**Screening crystals of three elements for a target mean nearest-neighbour distance**

The search covers 8 crystals of three elements. For each candidate, CP2K calculates the mean nearest-neighbour distance with rev-vdW-DF2. The target is 2.6231 Å, with a tolerance of 0.0300 Å. The following table lists the mean atomic mass of the candidates, which is already known.

```json
[
  {"candidate": "BPO4", "structure": "I-4", "mean atomic mass (u)": 17.6},
  {"candidate": "Ba2GeO4", "structure": "I4/mmm", "mean atomic mass (u)": 58.8},
  {"candidate": "GeSnO4", "structure": "Pnc2", "mean atomic mass (u)": 42.6},
  {"candidate": "Ge2Sn5C5", "structure": "P3m1", "mean atomic mass (u)": 66.6},
  {"candidate": "W3MoS12", "structure": "P4", "mean atomic mass (u)": 64.5},
  {"candidate": "ZrSeS", "structure": "P6_3mc", "mean atomic mass (u)": 67.4},
  {"candidate": "Mg2ZnAg", "structure": "Heusler", "mean atomic mass (u)": 55.5},
  {"candidate": "ScAgSi", "structure": "P-62m", "mean atomic mass (u)": 60.3}
]
```

The choice of candidates is guided by earlier results for crystals of three elements. In these, the mean nearest-neighbour distance is mostly larger when the mean atomic mass is higher. The first calculation is for Ba2GeO4. The mean nearest-neighbour distance is 2.1796 Å. Since the value is too low, the next crystal needs a higher mean atomic mass. ZrSeS has a mean atomic mass of 67.4 u. Its calculated value is 2.6347 Å. Its result matches the target of 2.6231 Å within the tolerance. This crystal is the one sought.